**Finding the pressure that gives Ti2CO2 (I-4m2) a target band gap**

The target here is a band gap of 1.96 eV for Ti2CO2 (I-4m2), accepted within 0.02 eV. Runs at different values of the pressure are calculated with GLLB-SC in GPAW 26.7.0 until one meets it. Before these calculations, the structures had been relaxed with a different method, PBEsol. The set of settings for which runs can be carried out is fixed to 0, 3, 6, 9 and 12 GPa.

Starting at 9 GPa, the calculation returns 1.63 eV. That is lower than needed. To find out which way to go, a second run is made at 6 GPa, with the result 1.71 eV. A linear estimate from the last two results places the target near -3.4 GPa. The next run is therefore at 0 GPa, the closest setting available, and it gives 1.97 eV. With this result inside the tolerance, the workflow stops, having used three runs in total.

The runs discussed so far appear below, listed in the order in which they were made.

```
pressure (GPa)  band gap (eV)
9                        1.63
6                        1.71
0                        1.97
```